At which share of Mo replaced by W does AlMo3 (Immm) attain a volume per atom of 15.549 Å³, within 0.009 Å³? PET-MAD-S 1.6 calculations in UPET address this. We considered exclusively the values 0, 33.3, 66.7 and 100 %.

The first run, at 100 %, gives 15.647 Å³.
Starting from the outermost setting produced a result that was too high. This leaves one side of the range, and 66.7 % is tried next, giving 15.570 Å³.
Since the previous step did not go far enough, 0 % is tried and returns 15.468 Å³.
The target lies between the results at 0 % and 66.7 %, so 33.3 % is next. It gives 15.546 Å³.
This value is within the tolerance, and the search stops here after four runs.
Exactly 15.549 Å³ corresponds, by interpolation, to roughly 37.5 %.